**In4SeS5 (C2): pressure required for a target lattice parameter b**

At which pressure does the lattice parameter b of In4SeS5 (C2) come to 6.65 Å, within 0.01 Å? This is determined with PBE in VASP. Computations were restricted to 0, 1, 2 and 4 GPa.

Starting at 0 GPa, the result is 6.70 Å.
The current value is too high, and pressure usually shortens the lattice parameters. Accordingly, 2 GPa is tried next and yields 6.65 Å.
At 2 GPa, the result of 6.65 Å meets the target. The search took two runs.